### Finding the thickness of a film with (100) faces that gives TiNi4W (C2/m) the wanted density of states near the Fermi level

The question is simple to state: what thickness of a film with (100) faces gives TiNi4W (C2/m) a density of states near the Fermi level of 0.84 states/eV per atom, to within 0.03 states/eV per atom? Calculations with WC in SIESTA provide the answer. For the structures themselves I relied on a prior relaxation with PBE. The settings at which I am able to carry out runs are 3.9, 7.8, 11.7 and 15.7 Å.

The first run, at 7.8 Å, gives 1.14 states/eV per atom. That is too high, and a single run does not tell me which way to go, so I make a second run at 15.7 Å. It gives 0.86 states/eV per atom. The result is close enough to the target, so I end the search after two runs.